Among 9 crystals that contain silicon, the task is to identify a crystal whose maximum zone-centre phonon frequency without LO shift equals 327.6 cm⁻¹ within 20.0 cm⁻¹. Each candidate in turn is calculated with GFN1-xTB in tblite.

Earlier calculations provide the volume per atom of each candidate, and the table below summarises them.

```
candidate          volume per atom (Å³)
SiSn (Pmma)                        26.9
Si3Ge (R3m)                        22.5
Si3SnC4 (Amm2)                     11.7
Si3Ge3PbC (Pmm2)                   21.4
Si5Ge3PbC3 (P3m1)                  17.7
Si5Ge8Sn3 (Cm)                     24.7
SiGe2Sn (Pmm2)                     25.5
SiSn3 (P3m1)                       30.7
Si6Ge7Sn2C (P3m1)                  22.5
```

For crystals that contain silicon, it is known from earlier results that the volume per atom and the maximum zone-centre phonon frequency without LO shift mostly move in opposite directions: those with a larger volume per atom tend to have a lower maximum zone-centre phonon frequency without LO shift. This served as a guide in choosing.

1. For Si5Ge3PbC3, the first candidate, the maximum zone-centre phonon frequency without LO shift is 760.6 cm⁻¹.
2. As this is above the target, the next candidate is SiSn, whose volume per atom of 26.9 Å³ is larger. Its calculation yields 459.3 cm⁻¹.
3. Since the result lies above the target, the next candidate should have a larger volume per atom. This is SiSn3, with 30.7 Å³, and its calculation gives 336.3 cm⁻¹.

Since this lies within the tolerance, the crystal in question is the one sought, and the search stops after three runs.